Screening crystals that contain selenium for a specified minimum direct gap

The search covers 12 crystals that contain selenium, of which one with a minimum direct gap of 1.547 eV, to within 0.060 eV, is required. Each candidate is calculated individually with HSEsol in VASP 6.6.1. The structures used here are those obtained from a previous relaxation with PBE+D3(BJ). The table below gives the mean atomic mass of every candidate, which is known in advance.

| candidate | mean atomic mass (u) |
|---|---|
| W2SeS3 (Pmc2_1) | 90.5 |
| SnSeS (P6_3mc) | 76.6 |
| Sb2Te2Se (R-3m) | 115.5 |
| WMoSe4 (P-6m2) | 99.3 |
| WSeS (P-6m2) | 98.3 |
| Bi2Te2Se (R-3m) | 150.4 |
| Hf2TiSe2S4 (P-3m1) | 76.8 |
| Bi2Se3 (R-3m) | 131.0 |
| ZrPtSe2S2 (Pm) | 84.7 |
| Cu2WSe2S2 (Fmm2) | 76.1 |
| TiSn2Se2S4 (P-3m1) | 63.5 |
| W2Mo2TeSe7 (P3m1) | 103.3 |

The choice is guided by a trend in earlier results for crystals that contain selenium: those with a higher mean atomic mass mostly show a smaller minimum direct gap.

1. The search begins with ZrPtSe2S2, whose minimum direct gap is calculated to be 1.310 eV.
2. Being too low, this value points to a crystal with a lower mean atomic mass. Cu2WSe2S2, with 76.1 u, is calculated next and gives 2.079 eV.
3. On a linear estimate, the target should be met at a mean atomic mass near 82.0 u. Hf2TiSe2S4, with a mean atomic mass of 76.8 u, is the nearest of the remaining crystals and gives 0.661 eV.
4. The result lies below the target. A candidate with a lower mean atomic mass is therefore selected, namely SnSeS, at 76.6 u, and its calculation yields 1.559 eV.

Accordingly, this is the crystal that was looked for, and no further candidates need be examined.